At which share of Si replaced by Sn does the lattice parameter c of MgSiN2 (P3m1) reach 5.377 Å, within 0.010 Å? This is determined here through PBEsol calculations in the unnamed code. The admissible settings are limited to 0, 25, 50, 75 and 100 %.

A first calculation is made at 0 %, with the result 5.272 Å. An extreme setting was used for the first run, and the resulting value fell short of the target. The remaining settings all lie on one side of it. Of these, 25 % came next and gave 5.330 Å. The straight line through the previous two results meets the target at about 45 %. Taking the nearest available setting, 50 %, the value obtained is 5.381 Å. With this result inside the tolerance, the search stops.